**Screening crystals that contain hafnium by band gap**

Using GPAW 26.7.0 with LDA, we calculate the band gap of 15 crystals that contain hafnium, one at a time, looking for a value of 4.34 eV within 0.20 eV.

The table below lists the mean nearest-neighbour distance of every candidate, taken from earlier calculations.

| candidate | structure | mean nearest-neighbour distance (Å) |
|---|---|---|
| HfPtSe2S2 | Pm | 2.453 |
| Ba4HfSnO8 | C2/m | 2.212 |
| ZrHfS4 | P-3m1 | 2.521 |
| HfMoN2 | P-6m2 | 2.172 |
| HfSnSe2S2 | P3m1 | 2.579 |
| Hf4BC3 | Pm-3m | 2.308 |
| HfAlAu2 | Heusler | 2.813 |
| Hf2TaWO8 | Cmmm | 2.011 |
| HfTiO4 | I-4m2 | 1.963 |
| Hf3TiO8 | I-42m | 1.962 |
| HfSnO3 | R-3 | 2.075 |
| SrHfO3 | I4/mcm | 2.156 |
| HfSiO4 | I4_1/amd | 1.705 |
| ZrHfGa | Ima2 | 2.755 |
| Hf2GeN4 | R3m | 1.965 |

Earlier results for crystals that contain hafnium show that those with a larger mean nearest-neighbour distance mostly have a smaller band gap, and we use this to guide the choice.

1. First, HfAlAu2 is calculated, giving a band gap of 0.00 eV.
2. This is too low, so the next candidate should have a smaller mean nearest-neighbour distance: HfSnO3, with 2.075 Å. It gives 2.04 eV.
3. Since the value is too low, we try HfSiO4, whose mean nearest-neighbour distance is smaller at 1.705 Å. The result is 5.37 eV.
4. The result is above the target, so we move to a crystal with a larger mean nearest-neighbour distance. We choose Hf3TiO8 (1.962 Å), which gives 3.41 eV.

After four runs, the search stops without a match. Judging by the results so far and the rule that guided the search, the crystal we want should have a mean nearest-neighbour distance between 1.705 Å and 1.962 Å, but none of the untried candidates falls in that range. The closest result was that of Hf3TiO8, at 3.41 eV.